Calculations with PBE, performed in FLEUR for one candidate at a time, are used to find which of 8 crystals of space group Pm-3m has a maximum atomic spin moment of 1.5 μB to within 0.1 μB. The crystal structures used in these calculations had previously been relaxed with PBEsol. The table below lists the density of states near the Fermi level of the candidates, taken from earlier calculations.

| candidate | DOS within 0.2 eV of the Fermi level (states/eV per atom) |
|---|---|
| ZnFe3C | 0.69 |
| Cr4C3N | 0.86 |
| ErRh3C | 3.87 |
| Mn3AlC | 0.71 |
| Mn3SnC | 0.74 |
| DyRh3C | 3.27 |
| Fe4N | 1.22 |
| MgCo3C | 0.64 |

Earlier results for crystals of space group Pm-3m show that those with a higher density of states near the Fermi level mostly have a larger maximum atomic spin moment. This guides the choice of candidates.

The first calculation, for Mn3SnC, gives 1.0 μB.

The value is below the target. A higher density of states near the Fermi level is therefore sought, and Fe4N (1.22 states/eV per atom) is calculated next, giving 2.9 μB.

The last two results, joined by a straight line, point to a density of states near the Fermi level of about 0.87 states/eV per atom. Calculation for the nearest remaining candidate, Cr4C3N with 0.86 states/eV per atom, returns 1.5 μB.

The search among the crystals is therefore complete, with this crystal meeting the target of 1.5 μB.